A target maximum zone-centre phonon frequency without LO shift among crystals of three elements

A maximum zone-centre phonon frequency without LO shift of 634 cm⁻¹, within 30 cm⁻¹, is the target for a search among 12 crystals of three elements. Each candidate is calculated in turn with PET-OMat-S+D3(BJ) in UPET 0.3.1. Values of mean nearest-neighbour distance from earlier calculations are available for all candidates. They are given below.

| candidate | mean nearest-neighbour distance (Å) |
|---|---|
| HgPbTe2 (P-4m2) | 2.9317 |
| GaInP2 (R3m) | 2.4056 |
| Mg2SiO4 (P-3m1) | 1.7759 |
| CaMg2As2 (P-3m1) | 2.7107 |
| BeMoO4 (F-43m) | 1.6415 |
| YSc5N6 (P4/mmm) | 2.2192 |
| Li5PH2 (P4/mmm) | 2.0175 |
| W4Te3Se5 (Pm) | 2.5834 |
| TiSi5N8 (I-4) | 1.7512 |
| K3HI2 (P4/mmm) | 3.0933 |
| In5SbP4 (R3m) | 2.5732 |
| In6As5N (P31m) | 2.4458 |

Earlier results for crystals of three elements show that those with a larger mean nearest-neighbour distance mostly have a lower maximum zone-centre phonon frequency without LO shift. For crystals of three elements, this is used to guide the choice.

A value of 468 cm⁻¹ is calculated for the first candidate, In6As5N.

A smaller mean nearest-neighbour distance is sought because the last value is too low. The candidate YSc5N6 (2.2192 Å) is taken and gives 636 cm⁻¹.

The crystal sought is thereby found, and no further candidates are examined.